The question is at which strain along [0001] under uniaxial stress the transverse strain of InN (wurtzite) reaches -0.20 %, within 0.03 %. We answer it with PBEsol calculations in Quantum ESPRESSO. Only the settings -1, -0.5, +0.5 and +1 % can be used here, so any value in between has to be judged from these runs.

At -0.5 %, the result is 0.14 %.

The current value is too high, and a crystal that is stretched in one direction usually shrinks across it. This points to +1 % as the next setting. The run gives -0.26 %.

With the target bracketed by -0.5 % and +1 %, we choose +0.5 % in between. This gives -0.13 %.

No setting meets the tolerance. The target of -0.20 % lies between the results for +0.5 % and +1 %, which are neighbours among the available settings, but neither is close enough. The closest is +1 %, at -0.26 %. A straight line between the two results reaches the target at about +0.77 %.